This record follows a search through 13 crystals that contain rhenium for a mean nearest-neighbour distance of 2.3862 Å, within 0.0080 Å. Each candidate is calculated in turn with PBE+D3(BJ), using VASP.

Before the search, we already know the mean atomic mass of each candidate, as listed below.

| candidate | mean atomic mass (u) |
|---|---|
| TaRe3Te2S6 (P-6m2) | 98.93 |
| ReWSe4 (Cm) | 114.32 |
| Nb3ReS8 (R3m) | 60.12 |
| ReTeSe (R3m) | 130.93 |
| Re2W2SeS7 (P3m1) | 86.96 |
| ReMo3S8 (Pm) | 60.88 |
| NbReMo2S8 (Imm2) | 60.62 |
| Re3TeSe4S (Cm) | 114.91 |
| ReSnSe3S (P3m1) | 95.65 |
| ReMoSe3S (P3m1) | 91.86 |
| ReMoTeS3 (P3m1) | 84.32 |
| TiReMo2S8 (Imm2) | 56.87 |
| ZrReTeS3 (P3m1) | 83.54 |

Earlier results for crystals that contain rhenium show that those with a higher mean atomic mass mostly have a larger mean nearest-neighbour distance. This guides the choice of the next candidate.

The first candidate is ReTeSe, whose mean nearest-neighbour distance comes out at 2.5842 Å. Since the result exceeds the target, the next choice is ReMo3S8, whose mean atomic mass of 60.88 u is lower. It yields 2.3912 Å. So this is the crystal that was looked for, and no further candidates need to be checked.